The question here is at which share of Si replaced by Ge the formation energy of Co2PdPtSi4 (Pm) reaches −0.5992 eV/atom, within 0.0100 eV/atom. We answer it with MACE-MPA-0 calculations in MACE 0.3.16. Keep in mind that calculations can be run only at 0, 25, 50, 75 and 100 %, so the answer has to be one of these settings.

Our starting point is 75 %, which gives −0.4116 eV/atom. Since the result is too high and the direction is not yet known, a second run follows at 25 %, giving −0.5284 eV/atom. We moved in the right direction, but not far enough. The next run is at 0 %, further on, and gives −0.5935 eV/atom. This is within the tolerance, so the search ends here.